# Screening crystals that contain scandium by effective electron mass

This memo tracks a search through 12 crystals that contain scandium for an effective electron mass of 0.7 mₑ, within 0.1 mₑ. Each candidate is run separately with PBE in Quantum ESPRESSO. All structures used here come from an earlier relaxation with PBEsol. Earlier calculations give the following minimum direct gap for each candidate.

```
candidate	minimum direct gap (eV)
Sc2Sn2O7 (Fd-3m)	2.93
Y3Sc2InN6 (P2/m)	0.57
ScGaIn2O6 (R3)	2.65
Sc3AlO6 (R3)	4.52
ScIn3N4 (Cm)	0.77
Sc3In2N5 (R-3m)	1.85
Sc2O3 (R-3c)	4.37
YScGaN3 (P3m1)	1.80
ScInN2 (R-3m)	2.59
YScInN3 (P3m1)	2.04
LaScAl2O6 (I-42m)	3.15
Sc3TaO7 (C222_1)	3.62
```

Within crystals that contain scandium, the effective electron mass is mostly larger when the minimum direct gap is larger, based on earlier results. We lean on that here.

1. Starting with YScGaN3, we get an effective electron mass of 0.4 mₑ.
2. We fell short, so the next pick has a larger minimum direct gap. That is YScInN3, with 2.04 eV, giving 0.5 mₑ.
3. The straight line through the two most recent results hits the target at about 2.52 eV in minimum direct gap. Nearest remaining is ScInN2, at 2.59 eV, giving 0.7 mₑ.

This crystal fits the requirement, which wraps up the search after three runs.